Finding the pressure at which CdTe (zinc blende) reaches a target lattice parameter a

Which pressure gives CdTe (zinc blende) a lattice parameter a of 6.543 Å, to within 0.010 Å? This is determined by calculations with LAK in VASP. Only the settings 0, 1.5, 3 and 4.5 GPa are available for runs.

A first calculation at 0 GPa yields 6.693 Å. Pressure usually shortens the lattice parameters. With the value too high, 1.5 GPa is the next setting, and it yields 6.608 Å. From the last two runs, a linear estimate gives roughly 2.6 GPa. The closest setting that can be used is 3 GPa. It yields 6.540 Å. That meets the target of 6.543 Å. Search complete.